We have 8 crystals of space group P-4m2. We want one whose lattice thermal conductivity at 300 K is 63.13 W/(m K), give or take 3.00 W/(m K). The lattice thermal conductivity at 300 K comes from PET-OMAD-S calculations in UPET 0.3.1, one crystal after another. Earlier calculations give the transverse speed of sound of each candidate:

```
candidate,transverse speed of sound (km/s)
GaInAs2,2.31
ZnBeS2,3.63
Cd3HgS4,1.70
Be2TeS,3.46
Al2Ga3InN6,4.02
Al3InSb2As2,2.53
ScAlN2,4.26
AlBN2,7.01
```

Earlier results for crystals of space group P-4m2 show that a higher transverse speed of sound mostly goes with a higher lattice thermal conductivity at 300 K. This guides the choice. First candidate: Be2TeS. Result: 54.25 W/(m K). This is too low. So the next crystal should have a higher transverse speed of sound. We take Al2Ga3InN6, with transverse speed of sound 4.02 km/s. It gives 62.33 W/(m K). That matches the target. The search stops here.